This search looks for the shear strain between [001] and [100] at which the mean nearest-neighbour distance of PbTiO3 (P4mm) equals 1.9869 Å, with a tolerance of 0.0005 Å. The calculations are done with PET-OMAD-S in UPET. Calculations are available only at 0, +0.75, +1.5 and +2.25 %.

The first run, at 0 %, gives 1.9957 Å. A value too high at the extreme setting leaves settings on one side only. Of these, +1.5 % comes next. Its result is 1.9895 Å. By a linear estimate from the two most recent runs, the target lies at about +2.13 %. At +2.25 %, the nearest available setting, the result is 1.9867 Å. This meets the tolerance. The search is complete.

The table gives every run in order of execution.

```
strain (%)  mean nearest-neighbour distance (Å)
0                                        1.9957
1.5                                      1.9895
2.25                                     1.9867
```